Which of 9 crystals that contain tellurium has a density of 3.9 g/cm³, within 0.1 g/cm³, is examined here with SevenNet-0+D3(BJ) in SevenNet 0.13.0, the density being calculated for one candidate at a time.

The table below lists the known mean atomic mass of each candidate.

```
candidate	structure	mean atomic mass (u)
Ga7InTe8	P3m1	101
Sb2Te2Se	R3m	116
Ga4TeSe2S	P3m1	75
Sb2Te2Se	R-3m	116
SrLi3AlTe4	P-43m	72
BiSbTe3	C2/m	143
Bi3SbTe4S2	Cm	132
ZnHg2Te2Se	I-4m2	133
Ga3Tl3TeSe5	Cm	112
```

In earlier results for crystals that contain tellurium, crystals with a higher mean atomic mass were mostly found to have a higher density, and this was taken into account in choosing the next candidate.

The first candidate is Bi3SbTe4S2, for which a density of 7.3 g/cm³ is obtained. The value is too high, and SrLi3AlTe4, having a lower mean atomic mass of 72 u, is therefore examined. It gives 3.9 g/cm³. The target of 3.9 g/cm³ is reached within the tolerance, and the search was completed after two runs with this crystal.